This study identifies, by calculation, the pressure required for the density of RuSi (P2_13) to equal 8.27 g/cm³ within 0.01 g/cm³. All runs use PET-OMat-S as implemented in UPET. The settings considered here are limited to 0, 1.5, 3, 4.5 and 6 GPa.

At 0 GPa, the first run returns 8.09 g/cm³.

The result to date is too low. It is established that pressure raises the density, so the search continues with 3 GPa, for which a value of 8.21 g/cm³ is obtained.

A straight line through the last two runs reaches the target at approximately 4.5 GPa. The nearest available setting, 4.5 GPa, gives 8.27 g/cm³.

The result agrees with 8.27 g/cm³ to within the tolerance, so the search ends here, after three runs in total.